This entry documents a search for the strain along a shortest lattice vector under uniaxial stress at which WMoSe2S2 (single layer) attains a maximum zone-centre phonon frequency without LO shift of 386 cm⁻¹ (tolerance 1 cm⁻¹), using GFN1-xTB in tblite. The search is restricted to the computed settings, namely 0, +0.8, +1.6 and +3.2 %.

A first calculation at 0 % gives 399 cm⁻¹. A value that is too high at the outermost setting leaves only one direction open. This was the outcome of the first run, and the search continued with +0.8 %, which gave 395 cm⁻¹. A linear estimate from the last two results places the target near +2.60 %. The closest setting, +3.2 %, gives 386 cm⁻¹. This is within the tolerance, and the search ends here.